Matching a target Debye temperature within a set of crystals of space group P4/mmm that contain silver

To find a crystal with a Debye temperature of 278.47 K (tolerance 8.00 K) among 12 crystals of space group P4/mmm that contain silver, we calculated candidates individually with PET-OMAD-S in UPET 0.3.1. As a starting point, the following table gives the mean nearest-neighbour distance of each candidate from earlier calculations.

| candidate | mean nearest-neighbour distance (Å) |
|---|---|
| LaAgPb5 | 3.1326 |
| AlCuAg2 | 2.7497 |
| SrAgO2 | 2.2317 |
| TiGa2Ag | 2.7758 |
| ZnAgPt2 | 2.6685 |
| AgPt | 2.7557 |
| Cs2AgSbI6 | 3.1501 |
| Cs2YAgI6 | 3.1320 |
| InAg6Pb | 2.9257 |
| NaSc2AgTe4 | 2.9159 |
| CuAg | 2.6803 |
| NaAgCl2 | 2.7398 |

In earlier results for crystals of space group P4/mmm that contain silver, those with a larger mean nearest-neighbour distance were mostly found to have a lower Debye temperature, and the candidates were selected accordingly. For NaSc2AgTe4, the first candidate, the calculated Debye temperature is 233.10 K. Being too low, the value calls for a smaller mean nearest-neighbour distance. For AgPt, with 2.7557 Å, the result is 252.03 K. With the value below the target, we turned to CuAg, whose mean nearest-neighbour distance is smaller at 2.6803 Å, giving 282.25 K. With this result within the tolerance, the crystal meets the target of 278.47 K, and no further candidates were examined.